At what biaxial strain in the (11-20) plane does the mean nearest-neighbour distance of GaN (wurtzite) reach 1.978 Å, within 0.001 Å? Calculations with PET-OMat-S in UPET answer this question. The available runs are limited to -1.6, -0.8, 0, +0.8 and +1.6 %.

At -0.8 %, the calculation yields 1.958 Å. The value so far is too low. It is known that stretching a crystal usually moves its atoms apart. The next setting is therefore +0.8 %, on the side this points to. It gives 1.972 Å.

By a linear estimate, the target lies at about +1.49 %. The closest setting we can use is +1.6 %, which gives 1.978 Å. This value is close enough to the target of 1.978 Å. No further run is needed.